We want to find, among 8 crystals of space group C2/c, one whose formation energy is -1.30 eV/atom to within 0.05 eV/atom. Each candidate is calculated in turn with HSE06 in VASP. For each candidate the mean nearest-neighbour distance is already known from earlier calculations. These values are collected below.

| candidate | mean nearest-neighbour distance (Å) |
|---|---|
| CaGe2O5 | 1.835 |
| CaSi2O5 | 1.730 |
| LaYSi2O7 | 1.750 |
| Ta2O5 | 1.890 |
| SrCa2Te3 | 3.204 |
| CaPb2O5 | 2.089 |
| LiInSi2O6 | 1.703 |
| CaSn2O5 | 2.001 |

The choice is guided by a trend seen in earlier results for crystals of space group C2/c: a larger mean nearest-neighbour distance mostly comes with a higher formation energy.

For CaSn2O5, the first candidate, the result is -2.00 eV/atom.

The result is too low. Following the rule of thumb, we pick CaPb2O5, which has a larger mean nearest-neighbour distance of 2.089 Å, and obtain -1.32 eV/atom.

That settles the search: this crystal is the one that was looked for.